We look for a crystal with a maximum zone-centre phonon frequency without LO shift of 596.43 cm⁻¹ within 10.00 cm⁻¹ among 8 crystals that contain beryllium. Each candidate gets its own PET-OMAD-S+D3(BJ) calculation in UPET 0.3.1.

Earlier calculations supply the mean nearest-neighbour distance for all candidates. We list them in the table below.

| candidate | mean nearest-neighbour distance (Å) |
|---|---|
| BeO (P4_2/mnm) | 1.609 |
| BeSnAs2 (I-42d) | 2.319 |
| MgBeHgS3 (P3m1) | 2.255 |
| BeO (wurtzite) | 1.636 |
| ZnBeS2 (Pmc2_1) | 2.135 |
| Be2TeS (P-4m2) | 2.195 |
| Zn2BeSeS2 (I-4m2) | 2.229 |
| Be2GaN2Cl (P-6m2) | 1.883 |

Earlier results for crystals that contain beryllium show that those with a larger mean nearest-neighbour distance mostly have a lower maximum zone-centre phonon frequency without LO shift. We use this to guide the choice.

The first candidate is BeSnAs2, and its maximum zone-centre phonon frequency without LO shift comes out as 560.28 cm⁻¹. That is too low, so we take a crystal with a smaller mean nearest-neighbour distance: Zn2BeSeS2, with 2.229 Å. It gives 559.03 cm⁻¹. Contrary to the rule, Zn2BeSeS2 lands further from the target, so other factors besides the mean nearest-neighbour distance matter. We continue. Since the value is too low, we choose ZnBeS2, with a smaller mean nearest-neighbour distance of 2.135 Å, and obtain 600.01 cm⁻¹. With this the target 596.43 cm⁻¹ is reached, and this crystal is our answer. The search uses three runs.